The task is to locate the biaxial strain in the (0001) plane for which the band gap of CaZn2P2 (P-3m1) equals 1.097 eV, with a tolerance of 0.005 eV. All runs use SCAN in GPAW 26.7.0. Because the runs were restricted to -2, -1, 0, +1 and +2 %, intermediate settings are not considered here.

A first calculation is made at +2 % and gives 1.025 eV. Because the opening run at the extreme end of the range already produced a value below the target, the search could move in one direction only. At +1 % the result was 1.081 eV.

The direction of the last step was correct, but the target was not reached. Continuing to 0 % gives 1.099 eV. The result is close enough to the target value of 1.097 eV, so the search ends after three runs.

The runs described above are listed below in the order in which they were carried out.

```
strain (%)  band gap (eV)
2                   1.025
1                   1.081
0                   1.099
```